**Target volume per atom of PbTiO3 (cubic perovskite) and the pressure that yields it**

The aim is to find the pressure that brings the volume per atom of PbTiO3 (cubic perovskite) to 11.59 Å³, within 0.05 Å³. We answer this with PET-OMat-S in UPET 0.3.1. The available settings are limited to 0, 4, 8, 12 and 16 GPa.

The first run, at 0 GPa, gives 12.52 Å³. We know that pressure lowers the volume per atom. As the present value is too high, the search continues with 8 GPa and obtains 11.99 Å³. We extend the step to 12 GPa, since the last change is in the right direction but insufficient. The result is 11.77 Å³. A straight line through the last two runs reaches the target at about 15.3 GPa. The nearest available setting is 16 GPa, which gives 11.57 Å³. This meets the target: at 16 GPa, the value is 11.57 Å³, after four runs in total.